At which share of P replaced by As does the lattice parameter b of Al3Ga2InP6 (Cm) reach 12.1740 Å, within 0.0200 Å? We answer this with PBEsol calculations in the unnamed code. The setting can take the values 0, 33.3, 66.7, 83.3 and 100 %, and runs at intermediate settings are not possible.

We start at 83.3 % and obtain 12.0936 Å.

Too low, but a single run does not tell us the direction. At 33.3 % the result is 11.8758 Å.

Wrong direction: the next run goes to 100 %, on the opposite side, and yields 12.1734 Å.

The result is close enough to 12.1740 Å, and no further runs are needed.